# Screening crystals that contain sodium by their maximum zone-centre phonon frequency without LO shift

Which of 15 crystals that contain sodium has a maximum zone-centre phonon frequency without LO shift of 174 cm⁻¹, within 30 cm⁻¹? To find out, the maximum zone-centre phonon frequency without LO shift is calculated for one candidate at a time with MACE-MPA-0 in MACE.

Earlier calculations give the bulk modulus of each candidate, and these values are listed in the table below.

```json
[
  {"candidate": "NaTi2SbC", "structure": "P4/mmm", "bulk modulus (GPa)": 84.70},
  {"candidate": "Na2AgSn", "structure": "P6_3/mmc", "bulk modulus (GPa)": 28.61},
  {"candidate": "NaSn3", "structure": "Cu3Au type", "bulk modulus (GPa)": 42.01},
  {"candidate": "NaLiNb2O6", "structure": "Cmmm", "bulk modulus (GPa)": 133.77},
  {"candidate": "NaSbS2", "structure": "R-3m", "bulk modulus (GPa)": 40.57},
  {"candidate": "NaAuO", "structure": "Cmme", "bulk modulus (GPa)": 33.89},
  {"candidate": "NaCrS2", "structure": "R-3m", "bulk modulus (GPa)": 65.21},
  {"candidate": "BaNaCePO6", "structure": "F-43m", "bulk modulus (GPa)": 134.07},
  {"candidate": "NaTa2BiO6", "structure": "Fm-3m", "bulk modulus (GPa)": 192.15},
  {"candidate": "NaBiO3", "structure": "R3c", "bulk modulus (GPa)": 86.02},
  {"candidate": "Na5In3O4", "structure": "I4/mmm", "bulk modulus (GPa)": 40.11},
  {"candidate": "Na3LiAl4O8", "structure": "C2", "bulk modulus (GPa)": 78.30},
  {"candidate": "Na6IClO2", "structure": "P4/mmm", "bulk modulus (GPa)": 29.37},
  {"candidate": "Na2VBiO6", "structure": "R3", "bulk modulus (GPa)": 83.84},
  {"candidate": "CsNaCd8Sb6", "structure": "Pmmm", "bulk modulus (GPa)": 20.74}
]
```

Earlier results for crystals that contain sodium show that those with a higher bulk modulus mostly have a higher maximum zone-centre phonon frequency without LO shift as well. This trend guides the choice of which candidate to try next.

Our first calculation is for CsNaCd8Sb6, and it returns a maximum zone-centre phonon frequency without LO shift of 133 cm⁻¹.

Because the last value is too low, the next candidate should have a higher bulk modulus. Na2AgSn, at 28.61 GPa, is chosen and yields 164 cm⁻¹.

This crystal is therefore the one the search was looking for.